The question is at which pressure the volume per atom of Ta2WMoN4 (P3m1) reaches 10.486 Å³, within 0.010 Å³. I answer it with r2SCAN-L calculations in VASP. Only the following settings can be run: 0, 2, 4 and 8 GPa.

At 0 GPa the result is 10.552 Å³. The value so far is too high. Since pressure lowers the volume per atom, I moved to 4 GPa, which gave 10.433 Å³. A linear estimate from the last two points puts the target near 2.2 GPa. I ran the closest setting, 2 GPa, and got 10.492 Å³. That is within tolerance, so I stopped there.